The goal is the biaxial strain in the (111) plane that brings the magnetocrystalline anisotropy energy of MnTe (zinc blende) to 0.0257 meV/atom, with a tolerance of 0.0030 meV/atom. The runs use PBEsol in VASP. The available runs cover -0.75, 0, +0.75 and +1.5 % and no other settings.

At +1.5 %, the first calculation yields −0.0386 meV/atom. The opening run at the extreme setting falls short of the target. This leaves settings on one side only, and 0 % comes next, with a result of 0.0000 meV/atom. A straight line through the last two runs reaches the target at about −1.00 %. The nearest available setting is −0.75 %, which gives 0.0266 meV/atom. With the result inside the tolerance around the target of 0.0257 meV/atom, the search finishes after three runs.